Searching crystals of three elements for a target maximum zone-centre phonon frequency without LO shift

We search among 11 crystals of three elements for one with a maximum zone-centre phonon frequency without LO shift of 926.8 cm⁻¹ within 20.0 cm⁻¹, computing one candidate at a time with HSE06 in the unnamed plane-wave code. We take the mean nearest-neighbour distance of each candidate from earlier calculations and collect it in the table below.

<table>
<tr><th>candidate</th><th>mean nearest-neighbour distance (Å)</th></tr>
<tr><td>W2SO5 (P4mm)</td><td>1.8620</td></tr>
<tr><td>TiTa2N (P4/nmm)</td><td>2.2091</td></tr>
<tr><td>InWO4 (Cmmm)</td><td>1.9717</td></tr>
<tr><td>As2SeO2 (I4/mmm)</td><td>2.2742</td></tr>
<tr><td>Hf2GaC (P6_3/mmc)</td><td>2.4358</td></tr>
<tr><td>InIrO4 (I4_1md)</td><td>1.9381</td></tr>
<tr><td>MgNb2O6 (C2/m)</td><td>1.8630</td></tr>
<tr><td>HfCuN2 (P3m1)</td><td>2.0238</td></tr>
<tr><td>SiSnP2 (I-42d)</td><td>2.4006</td></tr>
<tr><td>Ti2WSi2 (P4/mbm)</td><td>2.4601</td></tr>
<tr><td>CuInS2 (I-42d)</td><td>2.3783</td></tr>
</table>

Among crystals of three elements, a larger mean nearest-neighbour distance has mostly gone together with a lower maximum zone-centre phonon frequency without LO shift in earlier results, and the search makes use of this. We begin with W2SO5 and find 1087.3 cm⁻¹. This is too high, so we take a crystal with a larger mean nearest-neighbour distance next: HfCuN2, whose mean nearest-neighbour distance is 2.0238 Å. It gives 649.0 cm⁻¹. A straight line through the last two results puts the target at a mean nearest-neighbour distance of about 1.9212 Å. Among the remaining candidates InIrO4 comes nearest (1.9381 Å), and it gives 780.6 cm⁻¹. Since the result is too low, we go to a smaller mean nearest-neighbour distance: MgNb2O6, at 1.8630 Å, gives 896.8 cm⁻¹. After four runs, we stop the search. Judging from the results and the rule that guides the search, the wanted crystal has a mean nearest-neighbour distance between 1.8620 Å and 1.8630 Å. No remaining candidate has a mean nearest-neighbour distance in this interval. Of the computed crystals, MgNb2O6 comes closest, with 896.8 cm⁻¹.